Which of 12 crystals of three elements has a c-axis lattice thermal conductivity at 300 K of 26.8 W/(m K), within 2.0 W/(m K)? We calculate the c-axis lattice thermal conductivity at 300 K of one candidate at a time with PBEsol in VASP 6.6.1. The mean atomic mass of every candidate is already known, as the table below lists.

| candidate | mean atomic mass (u) |
|---|---|
| Al2CO (I-42d) | 20 |
| HfSiO4 (I4_1/amd) | 45 |
| GaB2P3 (I-4m2) | 31 |
| CsZnSb (P-6m2) | 107 |
| MgZnO2 (P-4m2) | 30 |
| Al3InP4 (I-42m) | 40 |
| AlInAs2 (R3m) | 73 |
| Al2BAs3 (I-4m2) | 48 |
| CsZnAs (P-6m2) | 91 |
| CdGeAs2 (I-42d) | 84 |
| BaLiAs (P-6m2) | 73 |
| CaCd2P2 (P-3m1) | 65 |

In earlier results for crystals of three elements, candidates whose mean atomic mass is higher mostly have a c-axis lattice thermal conductivity at 300 K that is lower. This guides which one the search tries.

For BaLiAs, the first candidate, the calculation returns 3.6 W/(m K). Too low. We turn to GaB2P3, whose mean atomic mass is lower at 31 u, and obtain 42.0 W/(m K). On a straight line, the target sits at a mean atomic mass around 48 u. We pick Al2BAs3, whose mean atomic mass of 48 u comes closest, and obtain 26.4 W/(m K). The result meets the target of 26.8 W/(m K), so this crystal is the answer.